At which biaxial strain in the (001) plane does the volume per atom of GaAlN2 (Pmn2_1) reach 11.17 Å³, within 0.02 Å³? Calculations with SevenNet-0+D3(BJ) in SevenNet 0.13.0 answer this. At settings other than -0.8, 0, +0.8 and +1.6 %, no runs can be done.

With +0.8 % as the starting point, the value is 11.05 Å³. Next is +1.6 %, chosen because stretching a crystal usually gives it more volume and the value so far is too low. It gives 11.17 Å³. The target of 11.17 Å³ is met within the tolerance, and the search is complete after two runs.